Which of 14 crystals that contain gold has a longitudinal speed of sound of 3.366 km/s, within 0.060 km/s? We calculate the longitudinal speed of sound with PET-OMat-S in UPET, one candidate at a time. The following table collects the mean nearest-neighbour distance of the candidates, as earlier calculations give it.

```
candidate	mean nearest-neighbour distance (Å)
In4AuSb5 (Cm)	2.7986
Cu2AuBi3 (P-3m1)	2.7524
AuPO2 (R-3m)	2.0942
Ni2AuSn (P4/mmm)	2.7075
AuPd (P4/mmm)	2.8491
Mn2NiAu (P4/mmm)	2.5991
InAuSn (half-Heusler)	2.9199
In2AuSb3 (Imm2)	2.7531
AlGaAu (half-Heusler)	2.6468
In2CuAuSn6 (C2)	2.8095
Au7W (Fm-3m)	2.9270
ZnAu3 (Cu3Au type)	2.8963
In2CoAu (Cmmm)	2.7556
In2AuPd2 (P3m1)	2.7230
```

To choose among the candidates, the search uses what earlier results show for crystals that contain gold, namely that a larger mean nearest-neighbour distance mostly comes with a lower longitudinal speed of sound.

A first calculation for In2CuAuSn6 yields 2.877 km/s.

The result lies below the target. We therefore turn to Mn2NiAu, whose mean nearest-neighbour distance of 2.5991 Å is smaller, and obtain 4.481 km/s.

The last two points, on a straight line, place the target near a mean nearest-neighbour distance of 2.7454 Å. We choose Cu2AuBi3, whose mean nearest-neighbour distance of 2.7524 Å comes closest, and obtain 2.828 km/s.

From a straight line through the last two results, the target corresponds to a mean nearest-neighbour distance of about 2.7025 Å. Of the crystals left, Ni2AuSn (2.7075 Å) fits best and returns 4.077 km/s.

Since the value is too high, we choose In2AuPd2, with a larger mean nearest-neighbour distance of 2.7230 Å. The calculation gives 3.392 km/s.

With this result, the search has found the crystal it needs.